## Tuning the volume per atom of ScTaC2 (Pmmn) by strain along [100] under uniaxial stress

I want to find the strain along [100] under uniaxial stress at which ScTaC2 (Pmmn) has a volume per atom of 11.257 Å³, within 0.010 Å³. For this, I run PBEsol calculations in VASP. My calculations are restricted to the settings -3, -2, -1 and 0 %, so I cannot evaluate any value in between.

My first calculation is at 0 %, with a result of 11.454 Å³. The last run left the value too high. Given that stretching a crystal usually gives it more volume, the next setting should be -1 %. With it I get 11.388 Å³. A straight line through the last two runs reaches the target at about -3.0 %. The nearest available setting is -3 %, which gives 11.259 Å³. The result lies within the tolerance. I end the search after three runs.